A search over crystals that contain niobium for a target formation energy

The search runs over 12 crystals that contain niobium. The target formation energy is -0.459 eV/atom, within 0.080 eV/atom. One candidate at a time gets a PBE calculation in VASP 6.6.1. Earlier calculations already give the volume per atom for each candidate. The table shows them.

| candidate | structure | volume per atom (Å³) |
|---|---|---|
| TaNb2P3 | Immm | 16.46 |
| MgHf2Nb | Pmm2 | 21.05 |
| HfTaNbVO8 | Cmm2 | 11.96 |
| Nb5VN3 | Cm | 13.07 |
| ZrNbPb2O6 | Pmm2 | 14.37 |
| NbInAg2O5 | P4mm | 14.99 |
| NbWCN | Pmm2 | 10.80 |
| NbMoAs4 | C2/m | 16.61 |
| Ta3NbC4 | Cmmm | 11.24 |
| ScNbFe4 | F-43m | 13.60 |
| KLiNbBiO6 | R3 | 13.53 |
| Nb4Cr2Ge5 | Ibam | 15.67 |

We can lean on earlier results for crystals that contain niobium. In those, the formation energy is mostly higher where the volume per atom is larger. So we pick candidates with that in mind.

1. We calculate NbMoAs4 first and get -0.176 eV/atom.
2. The value is above the target. Next comes a crystal with a smaller volume per atom: Nb4Cr2Ge5, at 15.67 Å³. Its result is -0.287 eV/atom.
3. A linear estimate from the last two points says the volume per atom should be about 14.21 Å³. The closest remaining candidate is ZrNbPb2O6, with 14.37 Å³. Its result is -2.230 eV/atom.
4. Use the last two results for a linear estimate. It gives a volume per atom near 15.55 Å³. The best match left is NbInAg2O5, at 14.99 Å³, which gives -1.252 eV/atom.

Let me write down the range: 14.99 Å³ to 15.67 Å³. That is where the volume per atom of the crystal we want should fall, given the rule and the results so far. Next to it go the untried candidates. None of them fits inside the range. The search closes after four runs, with Nb4Cr2Ge5 nearest at -0.287 eV/atom.